Here the question is which of 11 films with (11-20) faces reaches an ionisation energy of 6.8 eV within 0.1 eV, answered by calculating one candidate at a time with LDA in the unnamed code. Earlier calculations provide the band gap of each candidate, as given in the table below.

| candidate | crystal structure | film | band gap (eV) |
|---|---|---|---|
| Hg2AsI(11-20) | R3m | 6.7 Å | 1.481 |
| Al2Ga2As3P(11-20) | R3m | 9.8 Å | 0.704 |
| BN(11-20) | wurtzite | 5.1 Å | 3.813 |
| Ga3AsP2(11-20) | P3m1 | 7.7 Å | 0.976 |
| MgCdS2(11-20) | P3m1 | 6.0 Å | 2.510 |
| Si3GeSnC3(11-20) | P3m1 | 6.7 Å | 0.376 |
| Ga2BiAs(11-20) | R3m | 10.5 Å | 0.265 |
| Zn2AsBr(11-20) | R3m | 10.1 Å | 0.706 |
| AlInP2(11-20) | R3m | 8.0 Å | 1.272 |
| NaYAsBr(11-20) | R3m | 12.4 Å | 1.480 |
| MgSnN2(11-20) | R3m | 10.1 Å | 0.187 |

In earlier results for films with (11-20) faces, a larger band gap usually came with a higher ionisation energy. Candidates were selected with this in mind.

To begin, Zn2AsBr(11-20) is taken, giving an ionisation energy of 5.2 eV. Since the value is below the target, the next choice is MgCdS2(11-20), whose band gap is larger at 2.510 eV. The result is 6.4 eV. Since the value falls short, a candidate with a larger band gap comes next. That is BN(11-20) (3.813 eV), which gives 6.8 eV. Hence this crystal is the one being looked for, and no further candidates need to be examined.